Take GeS (rock salt). We change its share of S replaced by Te until the volume per atom is 24.16 Å³, within 0.30 Å³. The calculations are PBEsol, done in GPAW. Nothing between the listed points is computed. The available settings are 0, 25, 50, 75 and 100 %.

We start at 100 %. The result is 25.50 Å³. With the extreme setting yielding an excessive value in the first run, the remaining candidates all lie on a single side. The subsequent calculation at 50 % returns 22.59 Å³.

From a straight line through the last two runs, the target sits at roughly 77 %. Running at 75 %, the closest option, gives 24.11 Å³. This meets the target 24.16 Å³ within the tolerance. No more runs are needed.